**Picking a crystal by Debye temperature among crystals of space group R-3m**

The question is which of 13 crystals of space group R-3m has a Debye temperature of 816.82 K, within 20.00 K. I calculated the Debye temperature with MACE-MPA-0 in MACE 0.3.16, one candidate at a time.

For each candidate, the mean nearest-neighbour distance is already available from earlier calculations:

```
candidate   mean nearest-neighbour distance (Å)
Nb2NiIrSi2                                2.487
Hf8B3NO4                                  2.298
MgZn3Sn2O8                                2.033
TiSi5N8                                   1.837
TaNb3C4                                   2.239
MnAl2B6                                   1.904
Nb2V2MoC5                                 2.154
MgGa2N2                                   2.084
Mo3Sb2                                    2.729
Nb2NiRuSi2                                2.471
Fe4Ni                                     2.470
CoNi2IrSi8                                2.340
NiRuGe4                                   2.503
```

Among crystals of space group R-3m, the earlier data show mean nearest-neighbour distance and Debye temperature mostly moving in opposite directions: a larger mean nearest-neighbour distance usually means a lower Debye temperature. The choice of candidates follows that.

MgGa2N2 comes first, at 421.86 K. Too low means going to a smaller mean nearest-neighbour distance. For TiSi5N8 (mean nearest-neighbour distance 1.837 Å) the result is 1163.31 K. A straight-line fit to the last two points suggests a mean nearest-neighbour distance of about 1.952 Å. That makes MnAl2B6 (1.904 Å) the best remaining pick, and it comes out at 805.32 K. It's within the tolerance, so this is the one. Total: three runs.